Selection from crystals that contain barium by formation energy

A crystal with a formation energy of -0.8332 eV/atom, within 0.1000 eV/atom, was sought among 10 crystals that contain barium. The formation energy was calculated for one candidate after another with TPSS in VASP 6.6.1. Earlier calculations have already provided the volume per atom of every candidate. These values are listed here:

| candidate | volume per atom (Å³) |
|---|---|
| Ba2TaAlO6 (P4/mmm) | 12.960 |
| BaSrF4 (P4/mmm) | 18.530 |
| BaCaHf2O6 (Amm2) | 14.214 |
| BaSi2 (P6/mmm) | 24.705 |
| Ba2CaN2 (I4/mmm) | 25.833 |
| Ba3HfTi2O9 (Amm2) | 13.605 |
| Cs2BaV4O12 (P4/mmm) | 20.321 |
| BaSrHfTiO6 (Pmm2) | 13.471 |
| BaTaNO2 (P4/mmm) | 13.949 |
| Ba2TaBiO6 (Fm-3m) | 16.083 |

The candidates were chosen with the help of earlier results for crystals that contain barium, in which a larger volume per atom mostly goes together with a higher formation energy.

The first candidate taken was Ba2TaAlO6, and its formation energy came out as -3.0528 eV/atom.

Too low, so the search moved to a larger volume per atom, choosing Ba2CaN2 at 25.833 Å³. It gave -0.3334 eV/atom.

The last two results, joined by a straight line, reach the target at a volume per atom of about 23.467 Å³. The candidate nearest to this, BaSi2 (24.705 Å³), gave -0.3893 eV/atom.

Too high a result was obtained, and the next candidate, Cs2BaV4O12, was picked for its smaller volume per atom of 20.321 Å³. Its result is -2.4691 eV/atom.

The search has been stopped without a match. From the results so far and the rule that guided the search, the wanted crystal should have a volume per atom between 20.321 Å³ and 24.705 Å³, but none of the untried candidates falls in that range. The closest result was that of BaSi2, with -0.3893 eV/atom.